Calculations with PBEsol in VASP were used to find at which biaxial strain in the (111) plane the density of Si (diamond) came to 2.399 g/cm³, within 0.007 g/cm³. Only the settings -2, -1, 0, +1 and +2 % were open to calculation.

A first calculation at +1 % yielded 2.288 g/cm³. It was known that stretching a crystal usually lowers its density. As the value was too low, -1 % was chosen next, and it gave 2.360 g/cm³.

A linear estimate from the last two runs gave about -2.1 %, and the calculation was therefore made at -2 %, the nearest setting, yielding 2.396 g/cm³. The target of 2.399 g/cm³ was thereby met within the tolerance, and the search ended after three runs.